Here the goal is a density of 7.60 g/cm³ for TiTaC2 (P2/m), to within 0.20 g/cm³, by adjusting the share of Ta replaced by Nb. I did the calculations with PET-OMAD-S in UPET 0.3.1. My runs are limited to 0, 33.3, 66.7 and 100 %, with nothing in between.

My first run was at 0 %, which gives 10.07 g/cm³. With the first run placed at one end of the range of settings and its result too high, all remaining candidates lie on a single side. Among them, 33.3 % comes next, and it gives 8.89 g/cm³.

Fitting a straight line to the last two points puts the target near 70 %, so I ran the closest available setting, 66.7 %, and got 7.71 g/cm³. That falls inside the tolerance, and the search took three runs in total.